Which of the 14 crystals that contain tungsten has a mean nearest-neighbour distance of 1.94 Å, to within 0.03 Å? Calculations with SevenNet-l3i5 in SevenNet answer this, taking one candidate at a time. The following table gives the known mean atomic mass of all candidates.

```
candidate   structure  mean atomic mass (u)
RuW7            Im-3m                173.49
HfWN2          P4/mmm                 97.59
Nb3W3C5            Cm                 80.94
W3Ge2SnO15         Cm                 50.26
Ti5WC6           C2/m                 41.27
W2MoSi5Ge          Cm                 75.19
WAs2           I4/mcm                111.23
Nb2WCN2            Pm                 68.28
CoWP             Pnma                 91.25
W3MoB8           P3m1                 61.16
W3MoO12        P4/mmm                 52.47
CrW2MoN4           Cm                 71.46
Al5CuWMo       P4/mmm                 59.78
WMoO6          P4/nmm                 46.97
```

The choice is guided by earlier results for crystals that contain tungsten, in which a higher mean atomic mass was mostly accompanied by a larger mean nearest-neighbour distance.

1. Starting with CrW2MoN4, the calculated mean nearest-neighbour distance is 2.11 Å.
2. Since the value lies above the target, W3MoO12 is chosen for its lower mean atomic mass of 52.47 u. It yields 1.93 Å.

With this result the crystal matches the target of 1.94 Å within the tolerance, and the search stops.